Finding a suitable elastic constant C44 among crystals of space group I-42m

Among 13 crystals of space group I-42m, the aim was to find one with an elastic constant C44 of 33.93 GPa, within 2.00 GPa. Each candidate was calculated separately with PBEsol in the unnamed code.

For each candidate, the mean nearest-neighbour distance was known from earlier calculations. The values were as follows.

```
candidate	mean nearest-neighbour distance (Å)
Mg2GaAgTe4	2.6850
Ca2AlAgS4	2.4078
Ga4GeSb2Te	2.5302
NaZn2AlTe4	2.6693
Zn2AlCuS4	2.2820
Cu2ZnSnS4	2.2992
ZnCu2GeTe4	2.5564
Li2HgSiSe4	2.3858
BeAl2SiAs4	2.3308
MgCu2SiSe4	2.3613
Be2GaCuS4	2.1561
BaNa2SiSe4	2.5455
Mg2GaAgSe4	2.4786
```

For crystals of space group I-42m, earlier results had shown that a larger mean nearest-neighbour distance mostly went with a lower elastic constant C44. The next candidate was chosen with this in mind.

I started with Ga4GeSb2Te, which gave 38.31 GPa. Because the result was too high, the search turned to a larger mean nearest-neighbour distance. ZnCu2GeTe4, with a mean nearest-neighbour distance of 2.5564 Å, gave 33.01 GPa. This was the crystal that was being looked for, so the search ended.